## Volume per atom of Cr2B (I4/mcm) as a function of share of B replaced by C, and where it meets the target

We want to know at which share of B replaced by C the volume per atom of Cr2B (I4/mcm) comes to 9.068 Å³, give or take 0.020 Å³. The calculations were done with SevenNet-l3i5 in SevenNet 0.13.0. Keep in mind that we can run it at 0, 25, 50, 75 and 100 %, and at no other setting.

Starting at 50 %, the result was 9.210 Å³.

That is too high, and from one run alone it isn't clear which way to go, so the second run was at 75 %. It gave 9.124 Å³.

A straight line through the last two runs reaches the target at about 91 %. The nearest setting available is 100 %, which gave 9.007 Å³.

75 % and 100 % are neighbouring settings, and the target of 9.068 Å³ lies between their results, but neither comes within the tolerance. The closer of the two is 75 %, at 9.124 Å³. A straight line between the two results would reach 9.068 Å³ at about 87 %.